### Which of the point defects in crystals that contain sulfur has the change in volume per atom we want

Here we have 11 point defects in crystals that contain sulfur, and we want the one whose change in volume per atom is −5.714 %, give or take 0.060 %. The change in volume per atom of each candidate gets calculated with PBE+D3(BJ) in VASP 6.6.1, one after the other. Here is the distance to the site's neighbours for every candidate, taken from earlier calculations:

| candidate | crystal structure | defect | mean distance to neighbours (Å) |
|---|---|---|---|
| Sn3SeS5 | P3m1 | 5% Cl | 2.7618 |
| In4TeSe2S | P3m1 | As-doped, cell of 32 atoms | 2.6114 |
| ZrSn2Se5S | P3m1 | In-doped, cell of 36 atoms | 2.7443 |
| Hf3TeSe3S2 | P3m1 | Sb-doped, cell of 36 atoms | 2.8812 |
| Hf2NbTe4S2 | P3m1 | Se-doped, cell of 36 atoms | 2.6475 |
| GaIn3S4 | P3m1 | Sn-doped, cell of 32 atoms | 2.6693 |
| W3SeS5 | Cm | Nb-doped, cell of 27 atoms | 2.4656 |
| HfSn3Se6S2 | P3m1 | I-doped, cell of 36 atoms | 3.0009 |
| NbWMo2S8 | Pmm2 | P-doped, cell of 24 atoms | 2.4326 |
| SnS2 | Fd-3m | 25% Al | 2.4276 |
| ZrMoTeS3 | P3m1 | Hf-doped, cell of 24 atoms | 2.4436 |

Because earlier results for point defects in crystals that contain sulfur show a larger distance to the site's neighbours mostly paired with a larger change in volume per atom, the distance to the site's neighbours guides which candidate to try.

Our first calculation is for In-doped ZrSn2Se5S, which comes to −0.232 %. The result exceeds the target, and the search turns to a smaller distance to the site's neighbours. The choice is SnS2 with 25% Al, at 2.4276 Å, which yields −5.729 %. Here we have it: this crystal is the one we wanted.